# Data for MgZnCd2Se2S2 (Fmm2): volume per atom against strain along [010] under uniaxial stress

Calculations with PBE in VASP 6.6.1 were used to determine the strain along [010] under uniaxial stress at which the volume per atom of MgZnCd2Se2S2 (Fmm2) reaches 25.31 Å³, within 0.01 Å³. No settings other than -2.4, -1.6, -0.8 and 0 % were considered in the calculations.

A first run is made at 0 %. It gives 25.52 Å³. The next run used −0.8 %, which gave 25.46 Å³. This setting was chosen on the side indicated by physics, since stretching a crystal usually gives it more volume and the preceding value was too high.

The target is estimated at about −2.80 % by a straight line through the two latest runs. The nearest setting that can be used is −2.4 %, and it gives 25.31 Å³. The target 25.31 Å³ is thereby reached within the tolerance, and no further runs were made.

A complete record of the runs, arranged in the order in which they were made, is given in the table below.

```
strain (%)	volume per atom (Å³)
0	25.52
-0.8	25.46
-2.4	25.31
```